**Finding the pressure at which CuPd (CsCl type) reaches a target Fermi velocity**

Using GPAW with SCAN, we search for the pressure that gives CuPd (CsCl type) a Fermi velocity of 3.426 ×10⁵ m/s, accepting any result within 0.010 ×10⁵ m/s of this value. Runs are available at 0, 4, 8, 12 and 16 GPa and at no other setting.

The first run, at 0 GPa, gives 3.320 ×10⁵ m/s.

The extreme setting used in the first run produced a value that was too low, which leaves only one side of the range open. The run with 8 GPa follows and gives 3.431 ×10⁵ m/s.

With this value inside the tolerance, the search is complete after two runs.

If the runs are interpolated, the setting at which the value is exactly 3.426 ×10⁵ m/s comes to about 7.64 GPa.